# Search over biaxial strain in the (0001) plane for a target mean nearest-neighbour distance of MgZnCd2O4 (P3m1)

This section finds the biaxial strain in the (0001) plane giving MgZnCd2O4 (P3m1) a mean nearest-neighbour distance of 2.051 Å, within 0.001 Å, using MACE-MPA-0+D3(BJ) calculations in MACE 0.3.16. No runs are provided outside the set -4.5, -3, -1.5 and 0 %.

The search starts at −3 %, which gives 2.039 Å. 0 % is chosen next. The value so far is too low, and stretching a crystal usually moves its atoms apart. The run with 0 % gives 2.051 Å. The result matches 2.051 Å within the tolerance. The search ends after two runs.